Aim: find the biaxial strain in the (100) plane at which TaNb5P6 (Amm2) has a mean nearest-neighbour distance of 2.5098 Å, within 0.0008 Å. Calculations with PBEsol in Quantum ESPRESSO 7.5. Runs can be set up at -3, -2, -1 and 0 %. Intermediate settings are not possible.

First run at 0 %: 2.5214 Å. So far the value is too high. The next run uses -2 %, chosen because stretching a crystal usually moves its atoms apart. It gives 2.5099 Å. That meets the target 2.5098 Å within tolerance. Search stopped after two runs.